# Target minimum optical phonon frequency among crystals of space group P3m1

Task: find which of 10 crystals of space group P3m1 has a minimum optical phonon frequency of 51.58 cm⁻¹, within 1.00 cm⁻¹. The minimum optical phonon frequency is calculated for one candidate at a time with PET-OMat-S in UPET.

From earlier calculations, the candidates have the following values of bulk modulus:

\begin{tabular}{lr}
\hline
candidate & bulk modulus (GPa) \\
\hline
Be2CdHgS4 & 63.3 \\
Co10NiPd & 160.8 \\
Ge3Pb2C3 & 78.4 \\
In2SbAs & 42.5 \\
Zn6TeSe4S & 54.1 \\
TiNb3Co8 & 193.1 \\
CoCu4O5 & 131.1 \\
TaVCN & 314.0 \\
ZnCd2Hg3Te6 & 33.5 \\
W3MoN4 & 288.5 \\
\hline
\end{tabular}

In earlier results on crystals of space group P3m1, bulk moduli and minimum optical phonon frequencies mostly rise together, a higher bulk modulus going with a higher minimum optical phonon frequency. The search relies on this.

Run 1: In2SbAs, giving 33.34 cm⁻¹. Since the value is too low, the next candidate is Ge3Pb2C3, whose bulk modulus is higher (78.4 GPa). Result: 31.39 cm⁻¹. Ge3Pb2C3 runs against the heuristic: its result lies further from the target. Other factors than bulk modulus matter, so the search continues. Since the value is too low, the next candidate is CoCu4O5, whose bulk modulus is higher (131.1 GPa). Result: 18.84 cm⁻¹. For CoCu4O5, the result moved the wrong way despite its bulk modulus, so the rule of thumb is not exact. The search goes on. To raise the result, TiNb3Co8 is tried, with a higher bulk modulus of 193.1 GPa. It gives 51.61 cm⁻¹. TiNb3Co8 gives 51.61 cm⁻¹, which meets the target of 51.58 cm⁻¹. The search took four runs.